**Fe2Ni3Pd3 (Pm): the biaxial strain in the (001) plane required for a given density**

What biaxial strain in the (001) plane brings the density of Fe2Ni3Pd3 (Pm) to 10.018 g/cm³, within 0.020 g/cm³? This was settled by calculations with EAM, using LAMMPS. The settings at which runs are possible are limited to -1.5, -0.75, 0, +0.75 and +1.5 %.

At 0 %, the first run gave 9.890 g/cm³.

So far the value is too low. The next setting, −1.5 %, was picked on the side indicated by the fact that stretching a crystal usually lowers its density, and it gave 10.021 g/cm³. The target is met at −1.5 %, where 10.021 g/cm³ was obtained. Two runs were needed in all.